Question: what biaxial strain in the (10-10) plane gives WMoN2 (P3m1) an in-plane stress of -10.0 GPa, within 1.0 GPa? Runs at several settings with LDA in VASP 6.6.1 answer it. Only the following settings can be run: -3, -1.5, +1.5 and +3 %.

The first run, at +3 %, gives 14.7 GPa.

The value so far is too high. Since more stretching needs more tensile stress, the next setting should lie on the side that corrects this, so the next run uses +1.5 %. It gives 7.7 GPa.

The direction was right but the step too small. A run at -3 % gives -9.8 GPa.

The result falls within the tolerance. No further runs are needed.